Which of 10 crystals that contain indium has a maximum zone-centre phonon frequency without LO shift of 83.4 cm⁻¹, within 20.0 cm⁻¹? We calculate the maximum zone-centre phonon frequency without LO shift one candidate at a time with PBEsol in VASP. The mean atomic mass of each candidate is known beforehand and is shown below.

<table>
<tr><th>candidate</th><th>mean atomic mass (u)</th></tr>
<tr><td>MgGaInO4 (R3m)</td><td>39.0</td></tr>
<tr><td>AlGa3InAs5 (Imm2)</td><td>72.6</td></tr>
<tr><td>AlInCu2O4 (P-3m1)</td><td>41.6</td></tr>
<tr><td>Ga5InAs6 (P31m)</td><td>76.1</td></tr>
<tr><td>In2Ni3Ag (P-6m2)</td><td>85.6</td></tr>
<tr><td>InBAsP (Pmn2_1)</td><td>57.9</td></tr>
<tr><td>In2CuAsS2 (I-4m2)</td><td>72.0</td></tr>
<tr><td>Al2InSbAs2 (Imm2)</td><td>73.4</td></tr>
<tr><td>InHg2 (I4/mmm)</td><td>172.0</td></tr>
<tr><td>YInP2 (P4/mmm)</td><td>66.4</td></tr>
</table>

Among crystals that contain indium, a higher mean atomic mass has mostly gone with a lower maximum zone-centre phonon frequency without LO shift in earlier results. We use that to guide the choice.

The first candidate is YInP2, and its maximum zone-centre phonon frequency without LO shift comes out as 283.1 cm⁻¹.

The value lies above the target, and In2Ni3Ag, whose mean atomic mass of 85.6 u is higher, is tried next. The result is 264.9 cm⁻¹.

The result is too high, so the next mean atomic mass should be higher. InHg2 has 172.0 u. It gives 76.7 cm⁻¹.

That fits the target of 83.4 cm⁻¹, so this crystal is the answer.